Selecting from crystals of space group Cm by shear modulus

Among 12 crystals of space group Cm, we look for a shear modulus of 34.44 GPa, allowing 2.00 GPa. Candidates are calculated one after another with SevenNet-0 in SevenNet 0.13.0. The table below lists the mean nearest-neighbour distance for every candidate, taken from earlier calculations.

```
candidate      mean nearest-neighbour distance (Å)
Al4GaB3Sb8                                    2.43
Ga6SbAsP4                                     2.40
Cd3Hg3Se2S4                                   2.60
Ga3InSb2AsP                                   2.52
Al6SbAs4P                                     2.45
Ga4P3F3                                       2.10
TiMoCN                                        2.04
Fe2CoPdB2                                     2.09
MgZnCd3O5                                     2.07
Be4SiGe3As4P4                                 2.24
Ag2HgSiTe2SeO                                 2.24
SnPb2SeS2                                     2.91
```

For crystals of space group Cm, earlier results suggest that the shear modulus is mostly lower where the mean nearest-neighbour distance is larger, and the search follows this trend.

We start with SnPb2SeS2, which gives 12.12 GPa. The result is below the target. Next is Ga3InSb2AsP, with a smaller mean nearest-neighbour distance of 2.52 Å, giving 17.99 GPa. Since the value falls short, we try Be4SiGe3As4P4, whose mean nearest-neighbour distance is smaller at 2.24 Å. It gives 23.07 GPa. The value is too low, and MgZnCd3O5, having a smaller mean nearest-neighbour distance of 2.07 Å, is therefore examined. It gives 26.27 GPa. The result is below the target. Next is TiMoCN, with a smaller mean nearest-neighbour distance of 2.04 Å, giving 51.69 GPa. After five runs, the search ends without a match. The results so far, together with the rule guiding the search, place the wanted mean nearest-neighbour distance between 2.04 Å and 2.07 Å, but none of the untried candidates falls in that range. The closest result was that of MgZnCd3O5, at 26.27 GPa.